Searching crystals of space group P6/mmm for a target density

I look among 11 crystals of space group P6/mmm for one with a density of 11.6 g/cm³ within 0.2 g/cm³, calculating each candidate in turn with PBE in the unnamed code. The table gives the known mean atomic mass of each candidate.

<table>
<tr><th>candidate</th><th>mean atomic mass (u)</th></tr>
<tr><td>BeCdCu3</td><td>62.4</td></tr>
<tr><td>B3C</td><td>11.1</td></tr>
<tr><td>InO</td><td>65.4</td></tr>
<tr><td>AlP5</td><td>30.3</td></tr>
<tr><td>CaLu2Pd3C3</td><td>82.8</td></tr>
<tr><td>K5P3</td><td>36.1</td></tr>
<tr><td>Y2Si2F</td><td>50.6</td></tr>
<tr><td>Zn2F</td><td>49.9</td></tr>
<tr><td>RbMgH2</td><td>27.9</td></tr>
<tr><td>Cr2W</td><td>95.9</td></tr>
<tr><td>ZrB2</td><td>37.6</td></tr>
</table>

I chose candidates with this in mind: among crystals of space group P6/mmm, earlier results show that the density is mostly higher where the mean atomic mass is higher. I start with RbMgH2, whose density comes out at 1.1 g/cm³. The result is too low. I move to a higher mean atomic mass and try Cr2W (95.9 u), which gives 11.7 g/cm³. With this result, the search is complete. This is the crystal I was after.